This search looked for the pressure that brought the density of BaCaTiNbO6 (P4mm) to 5.45 g/cm³, within 0.02 g/cm³, using PBE calculations in Quantum ESPRESSO 7.5. The calculations could be set up only at the following settings: 0, 5, 10 and 15 GPa.

A first run was made at 15 GPa, giving 5.70 g/cm³. The value so far was too high. Since pressure raises the density, the next run used 10 GPa, which gave 5.58 g/cm³. A straight line through the last two runs reached the target at about 4.6 GPa. The nearest available setting was 5 GPa, which gave 5.44 g/cm³. The result matched the target of 5.45 g/cm³ within the tolerance, and no further runs were made.

The following table records every run described above, in order of execution.

```
pressure (GPa)  density (g/cm³)
15                         5.70
10                         5.58
5                          5.44
```